Target: a volume per atom of 34.55 Å³, give or take 0.90 Å³. Candidates: 16 crystals that contain magnesium. Method: PET-OMat-S in UPET, one crystal per run. The mean atomic mass of every candidate is already known:

| candidate | structure | mean atomic mass (u) |
|---|---|---|
| Mg2AsP7 | P1 | 34 |
| MgZrB2O6 | R-3 | 23 |
| Mg2GaAgSe4 | I-42m | 68 |
| Mg4SO3 | Pm-3m | 22 |
| LaMgNi2S6 | Fm-3m | 47 |
| K2MgZnH6 | Fm-3m | 17 |
| Mg4CdO5 | I-4m2 | 29 |
| Mg6InCd | P-6m2 | 47 |
| Mg6SiSn2 | Immm | 46 |
| Mg3Sn | P6_3/mmc | 48 |
| MgCd2S3 | P3m1 | 58 |
| MgSc4MnSe8 | F-43m | 64 |
| MgGePb2N4 | I-42m | 71 |
| Cs2MgCdBr6 | P-3m1 | 88 |
| Mg2Cd2Te2SeS | Pmm2 | 80 |
| MgCuSe2 | R3m | 61 |

For crystals that contain magnesium, earlier results point one way: a higher mean atomic mass mostly comes with a larger volume per atom. The choice of candidate follows this. Mg2GaAgSe4 first. Its volume per atom is 26.33 Å³. Too low. So next a crystal with a higher mean atomic mass: Cs2MgCdBr6, whose mean atomic mass is 88 u. It gives 36.38 Å³. On a straight line through the last two points, the target needs a mean atomic mass of roughly 84 u. Nearest among those left: Mg2Cd2Te2SeS, at 80 u. It gives 30.65 Å³. After three runs, the search ends without a match. The rule behind the search, together with the results, puts the mean atomic mass of the wanted crystal between 80 u and 88 u, and no candidate we have not yet tried lies in that interval. The nearest result was for Cs2MgCdBr6, with 36.38 Å³.